Calculations with PET-OMAD-S in UPET 0.3.1 determine at which pressure the density of Al2GaAs2P (P3m1) reaches 4.06 g/cm³, to within 0.01 g/cm³. The accessible settings are limited to 0, 1.5, 3, 4.5 and 6 GPa.

The first run, at 6 GPa, gives 4.12 g/cm³.

It is known that pressure raises the density. The value so far is too high, so the search continues with 4.5 GPa, which yields 4.06 g/cm³. That result meets the target of 4.06 g/cm³ within the tolerance. The search stops after two runs.